Data on Hf3Ge3N8 (P-6): biaxial strain in the (0001) plane and the resulting strain normal to the plane

The strain normal to the plane of Hf3Ge3N8 (P-6) is to be brought to 1.2 %, within 0.1 %, by adjusting the biaxial strain in the (0001) plane. Each setting is calculated with PBEsol using VASP. Calculations are available only at the following settings: -2, -1, +1 and +2 %.

At +2 %, the first run yields −1.2 %.

It is known that a crystal that is stretched in a plane usually gets thinner across it. With the current value too low, the next run therefore uses +1 % and returns −0.6 %.

On a straight line through the two latest runs, the target falls at about −2.0 %. At −2 %, the nearest setting, the value is 1.2 %.

The result agrees with the target of 1.2 % within the tolerance, so the search stops here.

Below, the runs set out above are listed in full, in the order in which they were made.

| strain (%) | normal strain (%) |
|---|---|
| 2 | −1.2 |
| 1 | −0.6 |
| −2 | 1.2 |